Here the question is which of 17 sheets that contain bromine gives a band gap of 3.368 eV. A deviation of 0.200 eV is allowed. The band gap is calculated candidate by candidate, using LDA in GPAW 26.7.0. For each candidate, the mean nearest-neighbour distance has already been calculated. The values are collected below.

```
candidate                     form  mean nearest-neighbour distance (Å)
PbBr2                 single layer                                2.988
ZnBr2                 single layer                                2.565
CdBr2         parallel, Br over Cd                                2.734
VCoS2Br2              single layer                                2.303
GaSBr                 single layer                                2.435
Mg4I3Br5              single layer                                2.695
ZrBr2                 single layer                                2.702
CoSBr                 single layer                                2.244
HfBr2                 single layer                                2.697
CrSBr                 single layer                                2.376
TiBr2                 single layer                                2.547
ZnCd3Br8              single layer                                2.661
NiSBr                 single layer                                2.258
MgBr2                 single layer                                2.634
CuBr                  single layer                                2.428
Zn2AsBr    turned 180°, Br over Br                                2.397
MoPBr                 single layer                                2.480
```

Earlier results cover sheets that contain bromine. In them, the band gap is mostly larger where the mean nearest-neighbour distance is larger. This helps decide which candidate to try.

Start with CoSBr. The calculation gives 0.000 eV.

The value is too low. The next crystal, ZnCd3Br8, has a larger mean nearest-neighbour distance: 2.661 Å. It gives 3.301 eV.

This crystal meets the target of 3.368 eV. The search is complete.